This search looks for the biaxial strain in the (001) plane that brings the mean nearest-neighbour distance of ZrHfO4 (I-4m2) to 2.0584 Å (tolerance 0.0030 Å). Calculations use PBEsol in VASP. The available settings are limited to -1.5, 0, +1.5 and +3 %, and the answer must be sought among these.

We started at -1.5 % and got 2.0385 Å.
+1.5 % is the next setting to try, since the current value is too low and stretching a crystal usually moves its atoms apart. It comes out at 2.0781 Å.
The linear estimate says about 0.0 %. We ran the nearest available setting, 0 %, and got 2.0572 Å.
Close enough to 2.0584 Å, so we're done.

The table below collects the runs above, oldest first.

| strain (%) | mean nearest-neighbour distance (Å) |
|---|---|
| -1.5 | 2.0385 |
| 1.5 | 2.0781 |
| 0 | 2.0572 |